Using PET-OMAD-S in UPET 0.3.1, we search 13 crystals that contain scandium for one with a transverse speed of sound of 2.36 km/s, allowing a deviation of 0.10 km/s. Candidates are calculated one at a time. Earlier calculations give the mean nearest-neighbour distance for every candidate, as shown in the following table.

```
candidate   structure  mean nearest-neighbour distance (Å)
Sc3GaIn4N8       P3m1                                 2.08
Sc2AlIn2N5       R-3m                                 2.22
YScIn2N4           Cm                                 2.28
Sc5In2N7         Immm                                 2.23
YScInN3          P3m1                                 2.31
Sc2Al3Ga         R-3m                                 2.79
ScAg        CsCl type                                 2.93
Sc2AlC2        I4/mmm                                 2.07
ScAlPd2       Heusler                                 2.73
Sc2AgRh        P4/mmm                                 2.84
Sc2AlN3        Cmc2_1                                 1.97
Sc3Ga2InN6       C2/m                                 2.17
Sc3InN4        I4/mmm                                 2.23
```

Among crystals that contain scandium, earlier results suggest that the transverse speed of sound is mostly lower when the mean nearest-neighbour distance is larger. The search makes use of this trend.

First, we calculate YScInN3. The result is 3.92 km/s. The value lies above the target. We therefore choose a crystal with a larger mean nearest-neighbour distance, namely Sc2Al3Ga (2.79 Å), which gives 3.99 km/s. The result for Sc2Al3Ga went the wrong way, despite the rule of thumb. The mean nearest-neighbour distance alone does not settle the question, so we keep searching. Since the result is above the target, we look for a larger mean nearest-neighbour distance. ScAg, at 2.93 Å, gives 2.21 km/s. From a linear estimate, a mean nearest-neighbour distance of about 2.92 Å should hit the target. Of the remaining crystals, Sc2AgRh is closest at 2.84 Å, and its result is 2.42 km/s. This crystal is the one we were looking for, so the search ends after four runs.